The question is at which pressure the lattice parameter a of Be (hcp) comes to 2.233 Å, within 0.002 Å. It is settled by PET-OMAD-S calculations run in UPET. Possible settings: 0, 1.5, 3, 4.5 and 6 GPa only.

At 4.5 GPa the result is 2.230 Å.

Current result too low, and pressure usually shortens the lattice parameters, so the search moves to 1.5 GPa. Result: 2.246 Å.

The target lies between the results at 1.5 GPa and 4.5 GPa, so the next run is at 3 GPa, between them. It gives 2.238 Å.

No available setting gives 2.233 Å within the tolerance. Between the neighbours 3 GPa and 4.5 GPa it would be reached at about 3.9 GPa, judging by a straight line through their results. Closest run: 4.5 GPa, 2.230 Å.